**Finding the share of S replaced by O that gives CaS (rock salt) a chosen mean nearest-neighbour distance**

At which share of S replaced by O does the mean nearest-neighbour distance of CaS (rock salt) reach 2.52 Å, within 0.02 Å? Calculations with PBEsol in Quantum ESPRESSO 7.5 answer this. Only a discrete set of settings can be examined here, namely 0, 25, 50, 75 and 100 %.

The search starts at 100 %, where the calculation gives 2.38 Å. Because the opening run used a setting at the end of the range and fell short, every remaining candidate lies on a single side of it. We take 50 % next and obtain 2.64 Å.

A straight line through the last two runs reaches the target at about 73 %. The nearest setting available is 75 %, which gives 2.53 Å. That is within the tolerance, and the search stops here.